We now use UPET and PET-OMat-S+D3(BJ) to find out at what pressure the lattice parameter c of SiGeO4 (Fmmm) comes to 12.643 Å, allowing a tolerance of 0.060 Å. Only the following settings are available for the runs: 0, 4, 8, 12 and 16 GPa.

We begin at 0 GPa, which gives 13.461 Å. With the value currently too high, we can use the fact that pressure usually shortens the lattice parameters. This points us to 8 GPa, which gives 13.041 Å. If we draw a straight line through the last two results, it meets the target at roughly 15.6 GPa. We therefore run at 16 GPa, the closest available setting, and get 12.508 Å. The target lies between the results at 8 GPa and 16 GPa, so we try 12 GPa, which lies between them. It gives 12.809 Å. No setting meets the tolerance. The target of 12.643 Å falls between the results for 12 GPa and 16 GPa, which are next to each other in the list of settings. Of these, 16 GPa comes closest, giving 12.508 Å. Drawing a straight line between the two results suggests the target would be reached at roughly 14.2 GPa.